### Matching a target maximum zone-centre phonon frequency without LO shift among crystals of four elements

The question is which of the 14 crystals of four elements reaches a maximum zone-centre phonon frequency without LO shift of 631.9 cm⁻¹ within 20.0 cm⁻¹. Each candidate gets its own calculation with PET-OMat-S in UPET.

The mean atomic mass of each candidate is listed below. These values are already known.

| candidate | structure | mean atomic mass (u) |
|---|---|---|
| YGaIn2N4 | Cm | 55.5 |
| Zn3Ge3B2C2 | P-6m2 | 46.0 |
| HfTiTa2Si8 | P2 | 67.7 |
| Sr2Zr2Bi3Cl3 | Amm2 | 109.1 |
| TiTa8AlC6 | P-6m2 | 99.7 |
| LiGe2BiO6 | P4/mmm | 45.7 |
| Al3In2Sb4P | R3m | 82.9 |
| AlFeBi2O6 | P4/mmm | 59.7 |
| BaCo2CO | Fmmm | 56.6 |
| ZrNb3Mo2C3 | P3m1 | 66.4 |
| Al2CuAsTe2 | I-4m2 | 74.6 |
| InTlAsI | Fmmm | 130.3 |
| Sn2Pb2TeS3 | Pmmm | 109.4 |
| K6SbPTe8 | Amm2 | 88.0 |

Among crystals of four elements, those with a higher mean atomic mass mostly have a lower maximum zone-centre phonon frequency without LO shift. Earlier results show this. The search uses it.

The search starts with Sr2Zr2Bi3Cl3, whose maximum zone-centre phonon frequency without LO shift is 253.1 cm⁻¹.

The result is below the target, so a crystal with a lower mean atomic mass comes next. This is ZrNb3Mo2C3, with 66.4 u. Its result is 625.1 cm⁻¹.

This is the crystal sought. The search took two runs.